Calculations with LDA in SIESTA were used to establish at which strain along [010] under uniaxial stress the minimum direct gap of SnSeS (C2/m) comes to 0.875 eV, with a tolerance of 0.010 eV. No settings other than -2, -1, 0, +1 and +2 % are accessible in the calculations.

At 0 %, the first calculation yielded 0.773 eV. Being below the target, this value calls for a second run to show which way to go. At +2 %, 0.603 eV was obtained.

From a straight line through the last two points, the target is expected at approximately -1.2 %, so the nearest available setting, -1 %, was used next, giving 0.823 eV. Joining the last two results by a straight line puts the target at roughly -1.7 %. At -2 %, the nearest available setting, the result was 0.872 eV. This lies within the tolerance, and the search was completed.